Sought: the pressure that brings the density of Co3IrSi3Ge (R3) to 9.57 g/cm³, within 0.01 g/cm³. Each run uses PBEsol in VASP 6.6.1. Only the settings 0, 1.5, 3, 4.5 and 6 GPa are available for calculation, and no values in between can be run.

A first run at 0 GPa yields 9.39 g/cm³. It is known that pressure raises the density. Because the current value is too low, the next run used 1.5 GPa and obtained 9.45 g/cm³.

The last two runs, joined by a straight line, point to about 4.5 GPa. At 4.5 GPa, the nearest available setting, the result is 9.57 g/cm³. That result is within the tolerance, and the search stops after three runs.

The following table gathers these runs in the order in which they were made.

```
pressure (GPa)  density (g/cm³)
0                          9.39
1.5                        9.45
4.5                        9.57
```